## Finding the pressure that gives ZnSn3O4 (P4mm) its target band gap

We want the pressure at which the band gap of ZnSn3O4 (P4mm) comes to 0.17 eV, give or take 0.05 eV. Calculations with r2SCAN+rVV10 in the unnamed code should tell us. We can run the calculations at 0, 1.5, 3, 4.5 and 6 GPa and at no other settings.

Our first run is at 0 GPa. It comes out at 1.17 eV. Too high at the very first setting, which was already at the edge of the range. So the search can only continue on one side, and 1.5 GPa is the next stop. It returns 0.83 eV. From the last two runs, a linear estimate lands at about 4.4 GPa. The closest setting we can use is 4.5 GPa. Result: 0.36 eV. A linear estimate from the last two points puts the target near 5.7 GPa, so we run the closest setting, 6 GPa, and get 0.19 eV. Good enough: it is inside the tolerance band around 0.17 eV, so no further runs are needed.

The table below lists every run from this memo in the order it was carried out.

| pressure (GPa) | band gap (eV) |
|---|---|
| 0 | 1.17 |
| 1.5 | 0.83 |
| 4.5 | 0.36 |
| 6 | 0.19 |